From 16 crystals of two elements, a crystal is to be identified whose maximum zone-centre phonon frequency without LO shift is 180.82 cm⁻¹, within 20.00 cm⁻¹. The maximum zone-centre phonon frequency without LO shift is obtained one candidate at a time from AM05 calculations in VASP. Already known for all candidates is the mean atomic mass, listed in the table below.

| candidate | structure | mean atomic mass (u) |
|---|---|---|
| CdSe | wurtzite | 95.7 |
| Cu2O | Pn-3m | 47.7 |
| CoSi2 | fluorite | 38.4 |
| GeSn | zinc blende | 95.7 |
| CdS | wurtzite | 72.2 |
| YCu | CsCl type | 76.2 |
| MnNi | CsCl type | 56.8 |
| WSi2 | I4/mmm | 80.0 |
| Si2Ge | Imm2 | 42.9 |
| Mg2C | antifluorite | 20.2 |
| CdTe | wurtzite | 120.0 |
| TiO2 | P4_2/mnm | 26.6 |
| NbC | rock salt | 52.5 |
| CuRh3 | Pmmm | 93.1 |
| ScAg | CsCl type | 76.4 |
| SnSe2 | I-42d | 92.2 |

The choice is guided by earlier results for crystals of two elements: where the mean atomic mass is higher, the maximum zone-centre phonon frequency without LO shift mostly takes a smaller value.

1. For Mg2C, the first candidate, the calculation gives 404.63 cm⁻¹.
2. Since the value is too high, a candidate with a higher mean atomic mass is chosen, namely NbC (52.5 u). The calculation gives 546.43 cm⁻¹.
3. Against the rule of thumb, the result for NbC lies further from the target. Evidently the mean atomic mass does not account for everything, and the search goes on. Since the value is too high, a candidate with a higher mean atomic mass is chosen, namely CdSe (95.7 u). The calculation gives 181.05 cm⁻¹.

The result matches the target of 180.82 cm⁻¹ within the tolerance, so this crystal is the one looked for, found after three runs.